Finding a crystal with the wanted shear modulus among crystals that contain magnesium

We have 11 crystals that contain magnesium and want the one whose shear modulus is 41.1 GPa, give or take 1.0 GPa. Using MACE-MPA-0 in MACE, we compute the shear modulus candidate by candidate. The table lists the volume per atom of each candidate, as known from earlier calculations.

```
candidate               volume per atom (Å³)
SrMgTe2 (R-3m)                        31.704
Mg8TeSeS6 (Pm)                        25.045
MgZn3F8 (Immm)                        12.059
MgCdSe2 (P-3m1)                       22.496
MgZn2Cd3O6 (P31m)                     14.562
Mg3AsP (P-3m1)                        20.791
Mg2Zn2TeSe2S (P-42_1m)                25.948
Mg2ZnCdW4O16 (C2)                     12.002
Li2Mg3Au (P-3m1)                      18.182
Mg3Cd2Te2Se3 (R3m)                    31.122
MgCoO2 (Ama2)                         12.722
```

We can use a trend from earlier results. For crystals that contain magnesium, the shear modulus is mostly lower where the volume per atom is larger. The first candidate is Mg2ZnCdW4O16, and its shear modulus comes out as 52.0 GPa. Above the target, so we choose Li2Mg3Au, whose volume per atom of 18.182 Å³ is larger, and obtain 24.7 GPa. Going by a straight line through the last two points, a volume per atom of about 14.469 Å³ should hit the target. The nearest candidate left is MgZn2Cd3O6 (14.562 Å³), giving 27.7 GPa. Below the target, so we choose MgZn3F8, whose volume per atom of 12.059 Å³ is smaller, and obtain 41.2 GPa. This is the crystal we were looking for, found after four runs.